The task here is to find the strain along [100] under uniaxial stress at which Ti2CN (Pmmn) has a mean nearest-neighbour distance of 2.102 Å, allowing 0.001 Å either way. The calculations use GFN1-xTB in tblite. The settings at which I am able to carry out runs are -0.8, 0, +0.8 and +1.6 %.

At 0 % the calculation gives 2.099 Å. My result is too low at this point. Since stretching a crystal usually moves its atoms apart, the next setting should be +1.6 %. It gives 2.105 Å.

Fitting a straight line through the two latest runs, I estimate +0.80 %. At +0.8 %, the closest setting available, the value is 2.102 Å. With this I have reached 2.102 Å within the tolerance, after three runs in all.